Search over biaxial strain in the (100) plane for a set minimum direct gap in GeSnSe2 (Cmc2_1)

For GeSnSe2 (Cmc2_1), the biaxial strain in the (100) plane is varied until the minimum direct gap comes within 0.010 eV of 0.716 eV. All runs use GLLB-SC in GPAW 26.7.0. rev-vdW-DF2 was used for the preceding structure relaxation. Runs are available only at 0, +0.8, +1.6 and +2.4 %.

The first run, at 0 %, gives 0.489 eV.

The search began at the end of the range. That first value was too low. So the remaining settings all lie on one side. Next comes +1.6 %, which gives 0.643 eV.

The last two points, joined by a straight line, meet the target at about +2.36 %. The closest setting on offer is +2.4 %. There the value is 0.715 eV.

This is within the tolerance of the target. The search ends.